Which of 15 crystals that contain lead has an elastic constant C11 of 339.5 GPa, within 10.0 GPa? The elastic constant C11 is calculated with SevenNet-l3i5 in SevenNet, one candidate at a time.

For reference, the formation energy of each candidate, known from previous calculations, is tabulated here.

| candidate | formation energy (eV/atom) |
|---|---|
| HgPbSe2 (P3m1) | −0.3035 |
| ZrTiPb2O6 (P4/mmm) | −2.3180 |
| ZnPbPF (P4/nmm) | −0.9456 |
| TaAlPb2O6 (P4/mmm) | −2.1975 |
| CaHf2PbO6 (P4/mmm) | −2.8981 |
| Sr2ZrPbO6 (P4/mmm) | −2.4038 |
| Sr2TiPbO6 (Fm-3m) | −2.3704 |
| Cs2Pb3Bi (R-3m) | −0.2172 |
| CdFeIrPb (P4mm) | 0.4772 |
| Ru4SiPb (P-6m2) | 0.2858 |
| Pt3Pb (Cu3Au type) | −0.1021 |
| MgPbSeS (R3m) | −0.8916 |
| Ge3Sn4Pb (P3m1) | 0.0727 |
| TiSnPb2O6 (Fm-3m) | −1.8259 |
| GeSnPb2 (P3m1) | 0.1624 |

For crystals that contain lead, a higher formation energy has mostly been found together with a lower elastic constant C11 in earlier results. The next candidate was selected on this basis.

1. First run, TiSnPb2O6: elastic constant C11 259.6 GPa.
2. Too low. Next is CaHf2PbO6, whose formation energy is lower (−2.8981 eV/atom). Result: 334.4 GPa.

With this result the search ends, since this crystal is the one being looked for.